Finding the strain along [110] under uniaxial stress that gives ZrHfO4 (P-4m2) the wanted density

The aim is to locate the strain along [110] under uniaxial stress for which ZrHfO4 (P-4m2) has a density of 7.90 g/cm³, accurate to 0.01 g/cm³, and SevenNet calculations at the SevenNet-0 level serve this purpose. Calculations are available only at 0, +1, +2 and +3 %, so the answer has to be drawn from these settings.

A calculation at +2 % provides the starting value of 7.95 g/cm³.

The result so far was too high, and since stretching a crystal usually lowers its density, the next run used +3 %, which gave 7.90 g/cm³. As this result falls within the tolerance around the target of 7.90 g/cm³, the search stopped at this point.